Goal: a mean nearest-neighbour distance of 2.724 Å (tolerance 0.006 Å) for AgInTe2 (I-42d), by adjusting the share of In replaced by Al. Method: PBE in VASP. Calculations can be carried out at 0, 25, 50, 75 and 100 % and at no other setting.

Starting point: 100 %, result 2.698 Å. I started at the end of the available range and got a value that was too low. That leaves only the settings on one side, and I continued with 50 %, which gave 2.724 Å. The result lies within the tolerance of the target, so no further runs are needed.